This search determines the share of Rb replaced by Cs that brings the mean nearest-neighbour distance of RbAsO2 (Pbcm) to 2.056 Å, within 0.002 Å. Calculations use MACE-MPA-0+D3(BJ) and are performed in MACE. Runs are available only at the following settings: 0, 25, 50, 75 and 100 %.

First run: setting 100 %, result 2.079 Å. The initial run, at the outermost available setting, gave a value that is too high. One side of the range is left. 75 % is tried next and yields 2.074 Å. Direction correct, step insufficient. Next run at 50 %: 2.069 Å. The last step went in the right direction but not far enough. The next run is at 0 %, further on, and gives 2.040 Å. A straight line through the last two runs reaches the target at about 28 %. The nearest available setting is 25 %, which gives 2.056 Å. This value lies within the tolerance around the target of 2.056 Å, so the search stops here.